For NbRuO4 (Cmmm), we searched for the biaxial strain in the (100) plane yielding a volume per atom of 11.80 Å³ within 0.02 Å³, with each run calculated at the MACE-MPA-0 level in MACE. Runs can be carried out only at 0, +0.8, +1.6 and +2.4 %, with no intermediate settings.

We began at +1.6 %, which yields 11.91 Å³. So far the value is too high. It is known that stretching a crystal usually gives it more volume, and the search therefore continues with +0.8 %, for which we obtain 11.79 Å³. The value is within the tolerance, which ends the search. Interpolation between the runs places the setting for exactly 11.80 Å³ at roughly +0.867 %.